Of 8 crystals of space group P4/mmm that contain silver, we looked for one with an elastic constant C12 of 71.25 GPa to within 2.00 GPa, calculating the elastic constant C12 with PET-OMAD-S in UPET for one candidate at a time.

From earlier calculations, the candidates had the following values of formation energy:

| candidate | formation energy (eV/atom) |
|---|---|
| Al6CuAg | 0.000 |
| AgIr3 | 0.181 |
| Cu2AgAu | 0.001 |
| Al3Ag | −0.036 |
| Rb2AgBiBr6 | −1.146 |
| Ag4BN2Cl | 0.192 |
| Cu2AgPt | −0.048 |
| Ti2CuAg | −0.017 |

The choice was guided by earlier results for crystals of space group P4/mmm that contain silver: a higher formation energy mostly went with a higher elastic constant C12.

1. For the first candidate, Rb2AgBiBr6, the elastic constant C12 came out as 12.32 GPa.
2. To bring the value up, we picked Cu2AgPt, with a higher formation energy of −0.048 eV/atom, and obtained 57.04 GPa.
3. The result was below the target, so AgIr3 came next, at a higher formation energy of 0.181 eV/atom. It gave 126.83 GPa.
4. A straight line through the last two results put the target at a formation energy of about −0.001 eV/atom. Of those left, Al6CuAg came nearest, at 0.000 eV/atom, and gave 70.38 GPa.

This was the crystal being looked for, and the search ended there.